The aim is to locate the pressure for which the net spin moment per atom of K2ReCl2F4 (P4/mmm) comes to 0.280 μB within 0.004 μB, using vdW-DF-cx in VASP 6.6.1. The crystal structures were relaxed beforehand with PBE. We can run the calculation at 0, 1.5, 3, 4.5 and 6 GPa and at no other setting.

A first calculation at 0 GPa comes out at 0.371 μB. The first run used the setting at the very end of the range, and its result was too high, so the search continued with the settings on the only side left, beginning with 1.5 GPa. It gave 0.314 μB. Drawing a straight line through the two most recent points puts the target near 2.4 GPa, so the next run is at 3 GPa, the closest setting available, and it yields 0.306 μB.

The direction was right, but the step was too small. Going further, to 4.5 GPa, yields 0.287 μB. Since the value moved the right way but fell short, 6 GPa comes next and gives 0.277 μB. That is within the tolerance of the target, so the search stops here.